At what biaxial strain in the (001) plane is the minimum direct gap of AlGa6InN8 (P-42m) 1.35 eV, to within 0.01 eV? We find out with PBE calculations in Quantum ESPRESSO 7.5. Runs are possible only at -2.4, -1.2, 0, +1.2 and +2.4 %.

A run at 0 % opens the search with 1.40 eV. That is too high. One run does not show which way to go, so a second run follows at -2.4 %. It gives 1.45 eV. A straight line through the last two results puts the target at roughly +2.4 %. At +2.4 %, the nearest setting available, the value is 1.22 eV. Since the results at 0 % and +2.4 % bracket the target, we try +1.2 % in between and get 1.35 eV. With this result inside the tolerance, the search ends. It takes four runs in all.